Starting from 17 crystals of space group Cmmm that contain oxygen, candidates were calculated one by one with PBEsol in VASP to find one with a Young's modulus of 327.3 GPa, within 7.0 GPa.

Before the search, the mean nearest-neighbour distance of each candidate was already known from earlier calculations:

| candidate | mean nearest-neighbour distance (Å) |
|---|---|
| GePbO4 | 1.95 |
| ZrSnO4 | 2.08 |
| HfTiW2O8 | 1.99 |
| SiSn2PbO8 | 1.93 |
| IrRuO4 | 1.95 |
| TiIrO4 | 1.97 |
| ZrGeO4 | 1.94 |
| Sn3PbO8 | 2.08 |
| Y4TeSeO4 | 2.44 |
| ScNbO4 | 1.99 |
| BaSrHf2O6 | 2.20 |
| ScTaO4 | 2.00 |
| Ir3RuO8 | 1.95 |
| Mg3ZnS2O2 | 2.24 |
| Si3CO8 | 1.69 |
| ZrGe2SnO8 | 1.93 |
| ZrSiO4 | 1.85 |

For crystals of space group Cmmm that contain oxygen, earlier results indicated that the Young's modulus is mostly lower where the mean nearest-neighbour distance is larger. This was used to pick candidates. First, Y4TeSeO4 was calculated, giving 103.1 GPa. The result was below the target, and the next candidate was chosen with a smaller mean nearest-neighbour distance. This was ZrSiO4 (1.85 Å), which gave 325.2 GPa. The value was within the tolerance, so this crystal was taken as the result of the search.